# Solving for strain along [010] under uniaxial stress: the volume per atom of NbAsP (Cm)

For NbAsP (Cm), we search for the strain along [010] under uniaxial stress at which the volume per atom equals 16.513 Å³ within 0.010 Å³. All runs use PBEsol in VASP. Runs are possible at -2.25, -1.5, -0.75 and 0 %, and at no other setting.

The search begins at -0.75 %, which gives 16.586 Å³. The current result is too high. We use the fact that stretching a crystal usually gives it more volume and choose -1.5 % as the next setting. This run gives 16.514 Å³. The search ends at -1.5 %, where the value of 16.514 Å³ meets the target, after two runs.